Here the aim was a band gap of 1.7 eV, within 0.1 eV, among 10 crystals of space group P1 that contain nitrogen. Each candidate was calculated in turn at the PBE level in the unnamed code.

The mean atomic mass of each candidate is already known and listed below.

```
candidate	mean atomic mass (u)
H4C6NClO2	11.25
ScAl3N4	22.74
Sc5Al11N16	23.30
PbHNO4	40.89
Zn2Ga3Si3N8	33.52
GaN	41.87
Ta2N	125.30
LaTa2GeN3	87.92
Sc2NbV6Al3N12	30.73
Ga2In3B3N8	39.27
```

For crystals of space group P1 that contain nitrogen, earlier results indicate that the band gap is mostly smaller where the mean atomic mass is higher. This served as a guide in the search.

1. For ScAl3N4, the first candidate, the calculated band gap is 3.5 eV.
2. With the value above the target, we turned to GaN, whose mean atomic mass is higher at 41.87 u, giving 1.6 eV.

This crystal is therefore the one sought, and the search ended after two runs.